Using LDA in GPAW 26.7.0, I vary the thickness of a hydrogen-capped film with (10-10) faces until the band gap of SiC (wurtzite) is 2.605 eV to within 0.040 eV. Before these runs, the structures were relaxed with r2SCAN. For this, I am restricted to runs at 5.3, 8, 10.7 and 13.3 Å.

The first run, at 5.3 Å, gives 3.303 eV.
My starting point was already at the end of the range, and the result there was too high. That leaves only one direction to go, so the next run was 10.7 Å, which gave 2.614 eV.
This is within tolerance, so the search ends after two runs.